The aim is to find, among 12 crystals of space group R3m, one with a mean nearest-neighbour distance of 2.6249 Å, to within 0.0300 Å. The mean nearest-neighbour distance is calculated with r2SCAN+rVV10 in VASP 6.6.1, one candidate at a time. Listed below is the mean atomic mass of each candidate, known beforehand.

| candidate | mean atomic mass (u) |
|---|---|
| ScAsTeSe2 | 81.08 |
| ScGaTeSe2 | 80.04 |
| GaInTe2 | 109.94 |
| NaNbO3 | 32.78 |
| PtSiSnC | 88.47 |
| WTeS | 114.50 |
| TaTeS | 113.54 |
| Al2SbP | 51.67 |
| GeSb2S4 | 63.48 |
| CaTiO3 | 27.19 |
| Nb3V3Ru2 | 79.21 |
| Sn2C3 | 54.69 |

The choice is guided by earlier results for crystals of space group R3m: where the mean atomic mass is higher, the mean nearest-neighbour distance is mostly larger too.

1. A first calculation, for NaNbO3, gives 2.0128 Å.
2. That is too low. The next candidate has a higher mean atomic mass: ScAsTeSe2 (81.08 u), which gives 2.7287 Å.
3. A straight line through the last two results puts the target at a mean atomic mass of about 74.08 u. Of those left, Nb3V3Ru2 comes nearest (79.21 u) and gives 2.6401 Å.

The search ends with this crystal, which meets the target after three runs.